Goal: find among 10 crystals of space group P3m1 that contain sulfur one with a longitudinal speed of sound of 3.83 km/s within 0.06 km/s. Candidates are calculated one after another using PBE in VASP. The mean atomic mass is already known for every candidate:

| candidate | mean atomic mass (u) |
|---|---|
| ZnCd2S3 | 64.4 |
| Cd2HgS3 | 86.9 |
| Cd3TeSeS | 96.0 |
| MgZn2SeS2 | 49.7 |
| Mg2Hg2SeS3 | 78.1 |
| ZnHg2Te2S | 125.6 |
| Zn3TeSeS | 72.5 |
| Zn4TeSe2S | 72.4 |
| Hg3TeSeS | 140.1 |
| Mg2ZnTe2S | 66.9 |

Guide for this search: among crystals of space group P3m1 that contain sulfur, those with a higher mean atomic mass mostly have a lower longitudinal speed of sound. This comes from earlier results. Starting candidate: Hg3TeSeS, with 2.80 km/s. That is too low. Next comes a crystal with a lower mean atomic mass: Cd3TeSeS, at 96.0 u. It gives 3.44 km/s. Drawing a straight line through the last two results gives a mean atomic mass of about 69.1 u. Mg2ZnTe2S, at 66.9 u, is the nearest candidate left. Its result is 3.87 km/s. This is the crystal the search was for. The search ends.